The volume per atom of Li2NbPS6 (R3) depends on the strain along [1-100] under uniaxial stress, and the task is to find the setting at which it equals 19.47 Å³ within 0.02 Å³. All calculations use PBE+D3(BJ) in GPAW 26.7.0. For this question, the available settings are -1, 0, +1 and +2 %. Runs at any setting in between cannot be made.

The first calculation, at +1 %, gives 19.56 Å³. Stretching a crystal usually gives it more volume, as is known from physics. With the current value too high, this fixes the side on which the next setting lies, and 0 % was therefore run. Its result was 19.46 Å³. With this result the target of 19.47 Å³ is met within the tolerance, and the search ends. Between the runs, an interpolation places the exact value of 19.47 Å³ at about +0.10 %.